We have 12 crystals that contain phosphorus, and we want the one whose band gap comes to 0.59 eV, give or take 0.04 eV. Each candidate gets its own PBEsol+D3(BJ) calculation in GPAW.

We start from what earlier calculations tell us about the formation energy of each candidate:

| candidate | structure | formation energy (eV/atom) |
|---|---|---|
| CsBa2PBr2 | P-6m2 | -1.735 |
| GaBP2 | R3m | -0.114 |
| Al2BAsP2 | I-4m2 | -0.179 |
| Mg2PBr | R3m | -0.773 |
| Ga2InP3 | P3m1 | -0.260 |
| Ga2AsP | Pmn2_1 | -0.301 |
| Al5GaAs3P3 | P3m1 | -0.407 |
| In2CdSnP4 | I-42m | -0.108 |
| AlGa2B3P3N3 | P-62m | -0.136 |
| AlIn2AsP2 | P3m1 | -0.222 |
| BP | zinc blende | -0.449 |
| BP | wurtzite | -0.440 |

Earlier results for crystals that contain phosphorus show that those with a higher formation energy mostly have a smaller band gap, and we use this to guide the choice. We start with BP (wurtzite), and its band gap comes out as 0.73 eV. The result exceeds the target, so a higher formation energy is needed. Ga2AsP has -0.301 eV/atom and gives 1.15 eV. That went the wrong way: Ga2AsP took us away from the target. The formation energy is only a rough guide. We need a lower result, which points to a higher formation energy. In2CdSnP4, with -0.108 eV/atom, gives 0.60 eV. That settles it: this is the crystal we were looking for, found after three runs.